Using GPAW with HSE06@PBE, several runs were made to find the thickness of a film with (0001) faces at which AlGaO3 (R-3) has an electron affinity of 2.65 eV, allowing a difference of 0.01 eV. A separate method, PBE, was used to relax the crystal structures before these calculations were made. Calculations can only be carried out at the following settings: 4.5, 8.9, 13.4 and 17.9 Å.

A first run is made at 17.9 Å, and it gives 2.57 eV.

Since the first result was too low and it came from the setting at the very end of the range, the search had to move in the only direction left. This led to 8.9 Å, which gave 2.65 eV. This result is close enough to the target of 2.65 eV, and the search stops after two runs.